Among 11 crystals of space group Fm-3m, one with a mean nearest-neighbour distance of 3.190 Å (tolerance 0.040 Å) is sought. Each candidate is calculated in turn at the PBE level in VASP.

Candidates and their known mean atomic masses:

```
candidate	mean atomic mass (u)
Sr7Ca	81.68
CaLaTi2O6	37.07
NaLaSn2O6	49.53
K2LuAgCl6	57.37
Na3Au	66.48
Rb2KGaF6	39.37
Mg7Zr	32.67
La2MnFeO6	48.46
ScTaGe2S6	56.35
Sr2RuSnO6	49.10
NaGa3	58.04
```

Among crystals of space group Fm-3m, a higher mean atomic mass has mostly been found together with a larger mean nearest-neighbour distance in earlier results. This trend is used to select candidates.

NaGa3 is calculated first and gives 2.963 Å.

Too low. Moving to a higher mean atomic mass, the next run is Na3Au (mean atomic mass 66.48 u), with a result of 3.181 Å.

The result matches the target, which identifies this crystal as the one sought and ends the search.